**GeSnTeSe (Pmm2): biaxial strain in the (001) plane required for a specified density**

The task is to find the biaxial strain in the (001) plane at which the density of GeSnTeSe (Pmm2) reaches 5.76 g/cm³, within 0.01 g/cm³. Each run is a PET-MAD-S 1.6 calculation in UPET. Only the settings -0.75, 0, +0.75 and +1.5 % are supported for runs.

The first run, at 0 %, gives 5.72 g/cm³.

The current value is too low. Since stretching a crystal usually lowers its density, the next run uses -0.75 %, which gives 5.77 g/cm³.

This is within the tolerance of the target, and the search ends after two runs.

By interpolation, the setting for exactly 5.76 g/cm³ is about -0.600 %.